## Finding the strain along [100] under uniaxial stress that gives Ba2RuPbO6 (P4/mmm) a set density

At which strain along [100] under uniaxial stress does the density of Ba2RuPbO6 (P4/mmm) reach 7.34 g/cm³, within 0.01 g/cm³? SevenNet-0 calculations in SevenNet 0.13.0 answer this. The available settings are 0, +1.2, +2.4 and +3.6 %, and no others.

At 0 %, the first result is 7.37 g/cm³.

The current result is too high. Because stretching a crystal usually lowers its density, the step goes to +2.4 %. It gives 7.28 g/cm³.

A linear estimate based on the last two runs gives about +0.8 %. The closest setting available is +1.2 %, with 7.32 g/cm³.

Neither 0 % nor +1.2 %, two neighbouring settings, gives a result within the tolerance, although 7.34 g/cm³ lies between their results. +1.2 % comes closest with 7.32 g/cm³. The interpolated setting is about +0.7 %.